## Dependence of the density of ZrHf4C5 (R-3m) on the biaxial strain in the (0001) plane

The aim is to find the biaxial strain in the (0001) plane at which the density of ZrHf4C5 (R-3m) reaches 11.479 g/cm³, within 0.030 g/cm³. Calculations with PBE in SIESTA are used to answer this. Calculations are available only at the settings -2, -1, 0, +1 and +2 %.

At +2 %, the first calculation yields 10.972 g/cm³.

At this stage the value was too low. It is known that stretching a crystal usually lowers its density. The search therefore turned to 0 %, and the result was 11.296 g/cm³.

A linear estimate from the last two results places the target near -1.1 %. The closest setting that can be used is -1 %, and it yields 11.463 g/cm³.

Since this value is within the tolerance of the target value, no further runs are needed.